The aim was to find the biaxial strain in the (001) plane at which the static permittivity of ZrO2 (I4_1/amd) reached 15.0, within 0.2. Each run was a PBEsol calculation in the unnamed code. The settings open to the runs were limited to -1, 0, +1 and +2 %.

The starting point was 0 %, where the value came out as 15.8.

The value was above the target. With only one run the direction was unknown, so a second run followed at −1 %, giving 15.0.

Since this lay within the tolerance, the search was complete.